## SiGe5 (P-3m1): adjusting the biaxial strain in the (0001) plane to set the density

Runs with r2SCAN in VASP 6.6.1 were used to locate the biaxial strain in the (0001) plane at which the density of SiGe5 (P-3m1) equals 5.119 g/cm³ to within 0.010 g/cm³. We can run the calculations at -3, -2, -1 and 0 % and at no other setting.

The first run is at -1 % and gives 4.948 g/cm³. So far the value is too low. The next setting follows from the fact that stretching a crystal usually lowers its density, which points to -2 %. Its result is 5.036 g/cm³. From the last two runs, a linear estimate lands at about -2.9 %. At -3 %, the closest setting available, the result is 5.125 g/cm³. That meets the target within the tolerance, and the search ends there.